Target volume per atom of Cd2SeS (P-4m2): scan over strain along [001] under uniaxial stress

The volume per atom of Cd2SeS (P-4m2) was to be brought to 26.685 Å³, within 0.007 Å³, by choice of the strain along [001] under uniaxial stress. The runs used AM05 in Quantum ESPRESSO. Only the settings -1, 0, +1 and +2 % were available for the runs.

The run at 0 % came first and gave 26.593 Å³. With the value so far too low, the search moved to the side indicated by the physics, because stretching a crystal usually gives it more volume. The run at +2 % gave 26.680 Å³. The result fell within the tolerance, and no further runs were needed.